At which strain along [11-20] under uniaxial stress does the volume per atom of Co6NiPt (P-6m2) reach 10.995 Å³, within 0.007 Å³? Calculations with PBEsol in VASP answer this. The available settings are limited to -1, 0, +1 and +2 %.

A first calculation at 0 % yields 11.043 Å³. So far the value is too high. It is known that stretching a crystal usually gives it more volume. This points to -1 % as the next setting. The result is 10.995 Å³. This is within the tolerance of the target. The search ends with two runs in total.